**Finding the biaxial strain in the (001) plane at which SnO2 (rutile) reaches a wanted band gap**

At which biaxial strain in the (001) plane does the band gap of SnO2 (rutile) reach 0.75 eV, within 0.01 eV? We answer this with PBEsol calculations in VASP. Runs can be performed at 0, +0.75, +1.5 and +2.25 %, but not at any intermediate setting.

We start at 0 %, which gives 0.88 eV.

A value that is too high at an end setting leaves only one direction open. Moving that way, we try +1.5 % next and find 0.75 eV.

That result meets the target of 0.75 eV within the tolerance, and we stop after two runs.